The aim is to determine the pressure at which the effective electron mass of ScCu3Se3 (R-3) reaches 0.73 mₑ to within 0.01 mₑ. The question is addressed through calculations with PBEsol in VASP. Runs were possible at 0, 5, 10 and 15 GPa only, and the discussion below is confined to these settings.

Beginning at 0 GPa, the first run returns 0.88 mₑ. The value obtained at the extreme setting used first is too high. This leaves only the settings on one side to be examined, beginning with 10 GPa, for which the calculation gives 0.73 mₑ. As this value is within the tolerance of the target, the search is concluded, having required two runs in total.